Identification of a crystal with a specified band gap among crystals of space group R32

A crystal with a band gap of 4.2 eV, within a tolerance of 0.2 eV, is sought among 8 crystals of space group R32. Calculations are performed one crystal at a time, with PBE+D3(BJ) in GPAW 26.7.0. Prior to these calculations, the structures had been relaxed using PBEsol.

For guidance, the mean atomic mass of every candidate, known in advance, is tabulated below.

| candidate | mean atomic mass (u) |
|---|---|
| LiBe2BO3F2 | 13.5 |
| Au5Sb | 184.4 |
| KBe2BO3F2 | 17.1 |
| Al3GaO6 | 24.7 |
| AlInO3 | 38.0 |
| AlGaO3 | 28.9 |
| Mg6P3BrCl2 | 32.5 |
| Al7Te10 | 86.2 |

Among crystals of space group R32, a higher mean atomic mass has mostly been found together with a smaller band gap in earlier results, and the search is guided accordingly.

1. The search begins with Mg6P3BrCl2, giving 1.1 eV.
2. Being below the target, the result points to a lower mean atomic mass. For KBe2BO3F2 (mean atomic mass 17.1 u), the calculation gave 6.3 eV.
3. A linear estimate from the last two points places the target near a mean atomic mass of 23.3 u. The closest remaining candidate is Al3GaO6, at 24.7 u, which yielded 4.8 eV.
4. To bring the value down, the search moved to a higher mean atomic mass: AlGaO3, with 28.9 u, gave 4.1 eV.

A suitable crystal has been found in AlGaO3, with 4.1 eV, after four runs in total.